Target ionisation energy search across films with (11-20) faces

Which of 10 films with (11-20) faces reaches an ionisation energy of 5.999 eV, within 0.060 eV? We compute candidates one by one using PBE in CP2K. We take structures that were relaxed beforehand with LDA, not with the method of these calculations.

Earlier calculations give the band gap for each candidate, listed in the table below.

```json
[
  {"candidate": "Cd5Te4S(11-20)", "crystal structure": "R3m", "film": "4.5 Å", "band gap (eV)": 2.262},
  {"candidate": "NaCNO(11-20)", "crystal structure": "R3m", "film": "6.9 Å", "band gap (eV)": 4.698},
  {"candidate": "Si2GeC(11-20)", "crystal structure": "P3m1", "film": "3.4 Å", "band gap (eV)": 0.620},
  {"candidate": "Zn5Se2S3(11-20)", "crystal structure": "R3m", "film": "7.6 Å", "band gap (eV)": 2.471},
  {"candidate": "Pb2TeSe(11-20)", "crystal structure": "R-3m", "film": "8.8 Å", "band gap (eV)": 0.845},
  {"candidate": "Hg2AsI(11-20)", "crystal structure": "R3m", "film": "4.4 Å", "band gap (eV)": 2.187},
  {"candidate": "Ga5AsP2N2(11-20)", "crystal structure": "R3m", "film": "3.6 Å", "band gap (eV)": 2.209},
  {"candidate": "GaInAsN(11-20)", "crystal structure": "R3m", "film": "5.6 Å", "band gap (eV)": 0.317},
  {"candidate": "MgSnTeS(11-20)", "crystal structure": "R3m", "film": "18.3 Å", "band gap (eV)": 0.469},
  {"candidate": "ScZnAlO4(11-20)", "crystal structure": "R3m", "film": "6.4 Å", "band gap (eV)": 3.322}
]
```

For films with (11-20) faces, earlier results link a larger band gap to a higher ionisation energy in most cases. That guides which candidate comes next.

1. We start with Si2GeC(11-20) and get 4.818 eV.
2. Too low. We pick ScZnAlO4(11-20) with a larger band gap of 3.322 eV and obtain 6.017 eV.

This is the crystal we want, and the search ends.